### Setting the band gap of BeS (wurtzite) by means of the pressure

Calculations with Quantum ESPRESSO 7.5 at the PBE level were used to find the pressure for which the band gap of BeS (wurtzite) lies within 0.03 eV of 3.34 eV. Only a fixed set of settings could be run, namely 0, 5, 10 and 20 GPa.

My first calculation was made at 0 GPa and gave 3.71 eV.

At the extreme setting used first, the result came out too high. This left settings on one side only, and the following run, at 10 GPa, gave 3.35 eV.

This is within the tolerance, so the search ended there after two runs.